### Selecting from crystals that contain indium by width of the top valence band

Which of 10 crystals that contain indium has a width of the top valence band of 0.69 eV, within 0.02 eV? The width of the top valence band is calculated with PBEsol in the unnamed plane-wave code, one candidate at a time. The table lists the shortest interatomic distance for each candidate, taken from earlier calculations.

| candidate | shortest distance (Å) |
|---|---|
| Rb2InAgCl6 (Fm-3m) | 2.521 |
| In2HgTe4 (I-4) | 2.805 |
| InGaZnO4 (R3m) | 1.914 |
| CdIn2Se4 (P-42m) | 2.607 |
| AgInTe2 (chalcopyrite) | 2.746 |
| InP (Pm-3n) | 2.560 |
| Zn3In2O6 (R3m) | 1.934 |
| In2O3 (P-3m1) | 2.085 |
| CdIn2Te4 (I-4) | 2.803 |
| InHO2 (Pnnm) | 1.216 |

The choice rests on earlier results for crystals that contain indium, in which a larger shortest interatomic distance mostly comes with a larger width of the top valence band.

1. AgInTe2 comes first. Its width of the top valence band is 1.05 eV.
2. The result is too high. Next is In2O3, whose shortest interatomic distance is smaller at 2.085 Å, and it gives 0.70 eV.

This crystal meets the target within the tolerance, which ends the search.